This entry documents a search among 10 crystals of space group Im-3m that contain silver for a formation energy of -0.3394 eV/atom (tolerance 0.0200 eV/atom), evaluating candidates individually with PBE in VASP.

The table below lists, for each candidate, the volume per atom obtained in earlier calculations.

| candidate | volume per atom (Å³) |
|---|---|
| AgMo7 | 15.93 |
| LiMg3Ag4 | 18.02 |
| MgSc3Ag4 | 19.98 |
| AgTe3 | 28.96 |
| Mg3ScAg4 | 19.17 |
| La3ScAg4 | 26.19 |
| Lu3ScAg4 | 22.02 |
| TaAg4W3 | 16.94 |
| AgSe3 | 21.64 |
| AgS3 | 17.56 |

Among crystals of space group Im-3m that contain silver, a larger volume per atom has mostly gone with a lower formation energy in earlier results, and the search uses this as a guide.

The first candidate is AgMo7, with a formation energy of 0.2744 eV/atom.

The value is above the target. Next comes a crystal with a larger volume per atom: Lu3ScAg4, at 22.02 Å³. Its result is -0.3300 eV/atom.

The search is complete: Lu3ScAg4 reaches -0.3300 eV/atom, within the tolerance.